## A target band gap among crystals of space group R3m

For 12 crystals of space group R3m, the band gap is calculated with HSE06 in the unnamed code, candidate by candidate, until one reaches 2.07 eV within 0.08 eV. A prior relaxation with PBE provided the crystal structures for these calculations.

The known mean atomic mass of the candidates is as follows.

| candidate | mean atomic mass (u) |
|---|---|
| Mg2Zn3Te3Se2 | 78.5 |
| KLiNb2O6 | 32.8 |
| Li4CuAgBi2 | 77.1 |
| Ga4SbAsP2 | 67.2 |
| Al2Ga3AsP4 | 46.2 |
| Nb4WCN4 | 62.4 |
| MnZnSe2 | 69.6 |
| Si2GeN4 | 26.4 |
| ZnGeSb2 | 95.4 |
| GaInAs2 | 83.6 |
| GeSn2N4 | 52.3 |
| Zn2Ga2CdO6 | 43.5 |

The choice of candidate follows a trend from earlier results for crystals of space group R3m: where the mean atomic mass is higher, the band gap is mostly smaller.

1. For GaInAs2, the first candidate, the result is 0.21 eV.
2. To raise the result, the search moves to a lower mean atomic mass, choosing GeSn2N4 (52.3 u). Its result is 1.14 eV.
3. Too low. The next candidate, KLiNb2O6, has a lower mean atomic mass of 32.8 u and gives 2.09 eV.

With this value inside the tolerance, the crystal is the one sought, and the workflow finishes after three runs.